The task is to find the biaxial strain in the (0001) plane at which CaLiGa (P-6m2) has a density of 2.86 g/cm³. A deviation of 0.01 g/cm³ is allowed. Each run is a calculation with r2SCAN, done in the unnamed code. Calculations are available only at -2.4, -1.6, -0.8 and 0 %.

We start at 0 %. The result is 2.78 g/cm³. We have a value that is too low. It is known that stretching a crystal usually lowers its density. This points to −1.6 % as the next setting. That run gives 2.84 g/cm³. By a linear estimate, the target is reached at about −2.13 %. We take −2.4 %, the nearest setting. The run gives 2.86 g/cm³. The target of 2.86 g/cm³ is reached within the tolerance. The search ends after three runs.